## Finding the strain along [110] under uniaxial stress at which TiAl3 (I4/mmm) reaches a target Fermi velocity

Which strain along [110] under uniaxial stress gives TiAl3 (I4/mmm) a Fermi velocity of 4.87 ×10⁵ m/s, allowing 0.01 ×10⁵ m/s? The answer comes from calculations with LDA, run in GPAW. Runs can only be done at -2.4, -1.6, -0.8 and 0 %. Nothing in between is available.

At 0 %, the first calculation yields 4.62 ×10⁵ m/s. Run 1 was at an end of the available range. The value was too low. The search continues on the one remaining side. Setting -1.6 % gives 4.79 ×10⁵ m/s. The linear estimate from the last two runs puts the target near -2.35 %. We run at -2.4 %, the closest setting, and obtain 4.87 ×10⁵ m/s. That is close enough to the target of 4.87 ×10⁵ m/s, so the search stops here after three runs.